The effective hole mass of Ga2CdS4 (I-4) is to be brought to 0.412 mₑ, within 0.004 mₑ, by adjusting the pressure. Each run is a PBEsol calculation in Quantum ESPRESSO. Runs can be performed only at 0, 1.5, 3 and 6 GPa.

At 0 GPa, the starting point, the result is 0.463 mₑ. At the extreme setting used first, the value was too high. This leaves only the settings on one side to be tried. The run at 3 GPa gives 0.402 mₑ. With the target between the values for 0 GPa and 3 GPa, the next calculation is made at 1.5 GPa, yielding 0.424 mₑ. No available setting meets the target. Settings 1.5 GPa and 3 GPa are adjacent and bracket 0.412 mₑ, yet both miss it by more than the tolerance. The nearer result, 0.402 mₑ, comes from 3 GPa, and a straight line between the two results crosses the target at roughly 2.3 GPa.